This section determines the biaxial strain in the (100) plane at which ZnBeCd2Se4 (Pm) has a mean nearest-neighbour distance of 2.4428 Å, within 0.0009 Å, using revPBE in SIESTA. Runs are restricted to -0.75, 0, +0.75 and +1.5 %, and no intermediate settings can be computed.

At 0 %, the first run gives 2.4526 Å.

Because stretching a crystal usually moves its atoms apart, a value that is too high calls for a move toward −0.75 %. The run there gives 2.4432 Å. That is close enough to 2.4428 Å, so the search stops after two runs.